To find where the density of states near the Fermi level of Co2Rh (P-3m1) comes to 1.045 states/eV per atom, within 0.007 states/eV per atom, we vary the biaxial strain in the (0001) plane and calculate each setting with PBEsol in the unnamed plane-wave code. We can compute the crystal only at -1, 0, +1 and +2 %.

The first run, at +1 %, gives 1.094 states/eV per atom. That is too high, and one run does not show which way to go, so we try -1 %. It gives 1.013 states/eV per atom. Fitting a straight line to the last two runs, we expect the target at about -0.2 %. The run at 0 %, the nearest setting, returns 1.049 states/eV per atom. The value falls inside the tolerance around the target, which ends the search after three runs.